### Finding the pressure that gives HfTi2TaSi8 (Pm) a target lattice parameter a

The task is to find the pressure at which HfTi2TaSi8 (Pm) has a lattice parameter a of 7.0824 Å, to within 0.0050 Å. The calculations use PET-MAD-S 1.6 in UPET 0.3.1. We can only run the calculation at the following settings: 0, 2, 4, 6 and 8 GPa.

At 0 GPa, the starting point, the result is 7.1065 Å. The current value is too high, and since pressure usually shortens the lattice parameters, we choose 2 GPa for the next run. It yields 7.0816 Å. Since this lies within the tolerance, we stop here.